Matching a target minimum direct gap within a set of crystals that contain phosphorus

We searched 12 crystals that contain phosphorus for a minimum direct gap of 7.24 eV (within 0.09 eV). The minimum direct gap of each candidate was computed in turn with PBE in VASP 6.6.1.

For reference, the table below lists the formation energy of each candidate, taken from earlier calculations.

```
candidate           formation energy (eV/atom)
Ga2InAsP2 (Imm2)                         −0.32
Al2Ga2AsP3 (Fmm2)                        −0.49
AlBP2 (P-4m2)                            −0.27
Al5As4P (Imm2)                           −0.51
GaInBP3 (Cm)                             −0.08
CaBPF10 (P-62m)                          −3.00
AlIn3P4 (R3m)                            −0.31
Al4SbAs2P (Amm2)                         −0.39
K3PS4 (I-42m)                            −0.90
Al3Ga2As4P (R3m)                         −0.44
NaPSeS (R3m)                             −0.37
SrGa2P2 (P6_3/mmc)                       −0.67
```

Earlier work on crystals that contain phosphorus shows that their formation energy and minimum direct gap mostly move in opposite directions: a higher formation energy tends to mean a smaller minimum direct gap. This informs our choice. For AlBP2, the first candidate, we obtain 0.77 eV. The result falls short of the target, which points to a lower formation energy. We therefore take K3PS4 (−0.90 eV/atom) and obtain 2.64 eV. Being below the target, this calls for a candidate with a lower formation energy. CaBPF10, at −3.00 eV/atom, gives 7.21 eV. This is close enough to 7.24 eV to satisfy the tolerance, and we take this crystal as the result.